**Working out the share of Sn replaced by Si needed for a given density in Ti4PdPt3Sn4 (P-43m)**

We wanted to find the share of Sn replaced by Si at which Ti4PdPt3Sn4 (P-43m) had a density of 8.351 g/cm³, give or take 0.070 g/cm³. For that we ran PBEsol in GPAW 26.7.0. Only the settings 0, 25, 50, 75 and 100 % are admissible for the calculations.

To begin with we ran at 75 %, and the result was 8.707 g/cm³.

The value so far was too high. One point could not tell us the direction, so a second run at 50 % was needed, and it gave 9.076 g/cm³.

We drew a straight line through the last two points, which hit the target near 99 %. We ran at 100 %, the closest setting we had, and got 8.307 g/cm³.

That fell inside the tolerance, and we were done after three runs.